Which of the films that contain bismuth has the wanted minimum direct gap?

Using PBEsol in GPAW 26.7.0, we calculate the minimum direct gap of 14 films that contain bismuth one at a time until one comes to 0.396 eV, within 0.050 eV.

Earlier calculations provide the mean nearest-neighbour distance of every candidate. We collect them in the following table.

| candidate | crystal structure | film | mean nearest-neighbour distance (Å) |
|---|---|---|---|
| NbBiTe4(100) | Pmn2_1 | 7.6 Å | 2.7082 |
| CdBiS2Cl(001) | Pnma | 6.3 Å | 2.5940 |
| In3BiSb2(10-10) | – | 12 Å, Bi at the surface | 2.8170 |
| AlInBiP(11-20) | R3m | 4.3 Å | 2.4634 |
| Rb2K3Bi5S10(11-20) | – | 10 Å, Rb at the surface | 2.8081 |
| ZnBi(001) | Pbca | 4.1 Å | 2.5947 |
| Al2BiAs(11-20) | P3m1 | 6.4 Å | 2.5206 |
| Na3Bi(0001) | P6_3/mmc | 4.8 Å | 3.1003 |
| K3Na2Bi5S10(11-20) | – | 10 Å, Na at the surface | 2.7662 |
| AlBBiAs(11-20) | R3m | 3.9 Å | 2.1808 |
| GaIn2BiSb2(010) | Imm2 | 9.2 Å | 2.7582 |
| TaBiO4(110) | I4_1/amd | 10.5 Å | 1.9218 |
| AlGa2Bi3(100) | I-4m2 | 4.5 Å | 2.7087 |
| Bi2TeO2(101) | I4/mmm | 3.8 Å | 2.3048 |

To choose the next candidate, we rely on a trend seen in earlier results for films that contain bismuth: a larger mean nearest-neighbour distance mostly comes with a smaller minimum direct gap. Our first choice is AlInBiP(11-20). Its minimum direct gap is 1.617 eV. The result is above the target, so we pick a crystal with a larger mean nearest-neighbour distance. In3BiSb2(10-10), at 2.8170 Å, gives 0.398 eV. Its value matches the target of 0.396 eV within the tolerance, so this is the crystal the search was meant to find.